Using VASP at the PBE level, I search for the biaxial strain in the (0001) plane that brings the density of GaInN2 (P3m1) to 6.441 g/cm³, with a tolerance of 0.010 g/cm³. For this question I was limited to -1, 0, +1 and +2 %.

I start at +1 % and obtain 6.255 g/cm³. At this point my result was too low. It is known that stretching a crystal usually lowers its density, so the next setting I chose was -1 %, and it yielded 6.438 g/cm³. This matches the target of 6.441 g/cm³ within the tolerance, so I stopped the search after two runs.